## Density across crystals of four elements: looking for a match to the target

Using rev-vdW-DF2 in VASP, the density was calculated for one candidate at a time, to find which of 11 crystals of four elements reaches 6.69 g/cm³, within 0.10 g/cm³. We already know the mean atomic mass for all candidates, as shown below.

```
candidate    structure  mean atomic mass (u)
Ga3BiTe4Se2        R3m                 108.6
Cr2SnPbO6         P4mm                  52.6
Ga2GeSb2Te7       P3m1                 112.4
ZrPtTe2S2           Pm                 100.9
GaSbTeSe2          R3m                  95.4
Na2HfSnO4           Cm                  50.9
HfTi2VSi8         C222                  45.8
Re4Te5SeS2          Pm                 127.2
AlGa3SbN3         P3m1                  50.0
AlGaB2N4         P-6m2                  21.8
VW2MoSe8          P2/m                  95.5
```

Earlier data on crystals of four elements point the way here. Those with a higher mean atomic mass mostly show a higher density. The search begins with HfTi2VSi8, which gives 5.34 g/cm³. The result lies below the target. We therefore moved to a higher mean atomic mass and tried GaSbTeSe2 (95.4 u), which gives 6.10 g/cm³. Below the target, so the search turns to a higher mean atomic mass. For Ga3BiTe4Se2, with a mean atomic mass of 108.6 u, the result is 6.72 g/cm³. The search is finished: this is the crystal that was sought, found after three runs.